Screening crystals that contain tin for a given Young's modulus

My goal was to find, among 9 crystals that contain tin, one whose Young's modulus comes to 189 GPa within 7 GPa. I ran SevenNet-0 calculations in SevenNet 0.13.0 for one candidate at a time.

For each candidate, the volume per atom is known from calculations done before:

```
candidate            volume per atom (Å³)
Ge3SnS4 (Cmmm)                     21.377
MgZnSn2As4 (Ama2)                  27.560
Sc9InSn2B3 (P-3m1)                 20.429
Zr2Sn2Te3SeS4 (Pm)                 28.116
BaRu2SnO6 (Imm2)                   13.271
Al4SnO8 (C2/m)                     10.882
Ba3TaSn2O9 (P4/mmm)                14.823
SiGe2SnO8 (P-1)                     9.958
Ge4Sn3Pb (Amm2)                    30.979
```

Earlier results for crystals that contain tin show that those with a larger volume per atom mostly have a lower Young's modulus, so I used that to guide my choice. First up was Zr2Sn2Te3SeS4, at 26 GPa. That was too low. I tried Ba3TaSn2O9 next, with a volume per atom of 14.823 Å³, which is smaller, and found 184 GPa. So this one fits, and I did not need to look further.